At which share of In replaced by Ga does the lattice parameter b of In4Te2SeS (Cm) reach 4.083 Å, within 0.009 Å? This is answered by calculations with MACE-MPA-0+D3(BJ) in MACE 0.3.16. Only the settings 0, 25, 50, 75 and 100 % can be computed.

The search starts at 0 %. The result there is 4.107 Å. An extreme setting was used first, and the value it produced is above the target. Because no setting lies further out, the search proceeds inward to 50 %, which gives 3.994 Å. The target is bracketed by the runs at 0 % and 50 %. At 25 %, in between, the result is 4.061 Å. The search ends without a match. Between the neighbouring settings 0 % and 25 % the result passes the target of 4.083 Å, yet both results lie outside the tolerance. 25 % comes closest, at 4.061 Å. Linear interpolation puts the target at about 13 %.